The task is to find which of 10 crystals that contain antimony has an effective electron mass of 0.103 mₑ, within 0.020 mₑ. The effective electron mass is calculated for one candidate at a time, with PBEsol in the unnamed plane-wave code. The following table gives the band gap of each candidate. The values come from earlier calculations.

```
candidate      structure  band gap (eV)
K5BaSrSb3          I-4m2           0.52
Zn3Ga3SbAs2S3         Cm           0.51
Cd2Si2Sb3P            C2           0.41
KSbS2               C2/c           1.36
PbSbS2Br            C2/m           1.13
Al4Sb3As           P-43m           0.75
Al2In2SbAsP2        Pmm2           0.67
AlGa4SbAs3P           Cm           0.48
RbGaSbH             P3m1           0.70
LaSbO4              Pbcn           3.10
```

Among crystals that contain antimony, a larger band gap mostly goes with a larger effective electron mass. The search uses this to pick candidates.

A first calculation for KSbS2 yields an effective electron mass of 0.441 mₑ. This result is too high. A crystal with a smaller band gap is therefore next. This is Cd2Si2Sb3P, with a band gap of 0.41 eV. It gives 0.056 mₑ. The straight line through the last two results points to a band gap of about 0.53 eV. The next candidate is K5BaSrSb3, at 0.52 eV. Its value is 0.163 mₑ. Too high a value calls for a smaller band gap. The next candidate is AlGa4SbAs3P, at 0.48 eV. The result is 0.048 mₑ. This is below the target. The next crystal is Zn3Ga3SbAs2S3, whose band gap of 0.51 eV is larger. It gives 0.097 mₑ. The tolerance is met. The search ends after five runs.